In4Au (Ccce): adjusting biaxial strain in the (010) plane to obtain a required mean nearest-neighbour distance

At which biaxial strain in the (010) plane does the mean nearest-neighbour distance of In4Au (Ccce) reach 2.840 Å, within 0.001 Å? This is determined here through PBEsol calculations in GPAW 26.7.0. Calculations are available only at the following settings: -2, -1, 0, +1 and +2 %.

The search begins at 0 %, which gives 2.825 Å.

At this stage the result is too low. It is known that stretching a crystal usually moves its atoms apart. The search therefore moves to +2 %, where the value is 2.840 Å. With this result inside the tolerance, the search stops.